We determine the biaxial strain in the (0001) plane at which the mean nearest-neighbour distance of Si4Ge3Sn2C3 (P3m1) reaches 2.1777 Å within 0.0010 Å, using rev-vdW-DF2 calculations in VASP. Calculations are available only at the following settings: 0, +1.2, +2.4 and +3.6 %.

An initial run at +3.6 % gives 2.1869 Å. It is known that stretching a crystal usually moves its atoms apart. As the value so far is too high, the search moves to +1.2 %, which gives 2.1706 Å.

From a straight line through the last two runs, the target lies at about +2.2 %. The run at +2.4 %, the closest available setting, gives 2.1779 Å. With this result inside the tolerance, the search concludes after three runs.